**Locating the biaxial strain in the (001) plane at which CaLi4N2 (I4_1/amd) attains a required density**

This section describes a search for the biaxial strain in the (001) plane at which the calculated density of CaLi4N2 (I4_1/amd) equals 1.77 g/cm³ within 0.01 g/cm³. All runs used SevenNet-l3i5 as implemented in SevenNet 0.13.0. Runs are available at -2.4, -1.2, 0, +1.2 and +2.4 % and at no other settings.

The first run, at 0 %, gives 1.75 g/cm³. Given that stretching a crystal usually lowers its density, and that the value found so far is too low, the search continues at -2.4 %. The result there is 1.81 g/cm³. The last two values, joined by a straight line, point to about -0.8 %. Since -1.2 % is the closest available setting, it was used next and gives 1.78 g/cm³. This meets the target within the tolerance, and the search is therefore complete.